# Reaching a chosen density of states near the Fermi level in Si2GeC (P-4m2) by adjusting thickness of a film with (100) faces

The question here concerns Si2GeC (P-4m2): what thickness of a film with (100) faces brings its density of states near the Fermi level to 0.13 states/eV per atom, give or take 0.01 states/eV per atom? Calculations with PBE+D3(BJ), carried out in GPAW 26.7.0, provide the answer. Before these calculations, the crystal structures had been relaxed with a different method, namely PBEsol. For this question we are restricted to runs at 5.2, 8.7, 12.2 and 15.6 Å.

We begin at 8.7 Å, where the calculation yields 0.20 states/eV per atom.

So far the value is above the target. To learn which way to go, we make a second run at 5.2 Å, and it returns 0.36 states/eV per atom.

The direction proved wrong, so we go to the other side, to 15.6 Å, where the result is 0.11 states/eV per atom.

Since the runs at 8.7 Å and 15.6 Å bracket the target, we choose 12.2 Å, which lies between them, and obtain 0.13 states/eV per atom.

This meets the target of 0.13 states/eV per atom within the tolerance, and so the search is finished.